A search was made for the strain along [010] under uniaxial stress that brought the band gap of ZrSe3 (P2_1/m) to 0.26 eV, within 0.01 eV, using calculations with rVV10 in VASP. The calculations used structures that had previously been relaxed with r2SCAN+D3(BJ). The calculations were restricted to -1, 0, +1 and +2 %, and no other settings were available.

The search began at 0 %, where the result was 0.34 eV. Being too high, the result called for a second run, since one run alone did not indicate the direction. At +2 %, the value was 0.48 eV.

A straight line through the last two results reached the target at about −1.1 %. The nearest available setting was −1 %, which gave 0.26 eV. This value satisfied the tolerance set for the target, and the search finished after three runs in total.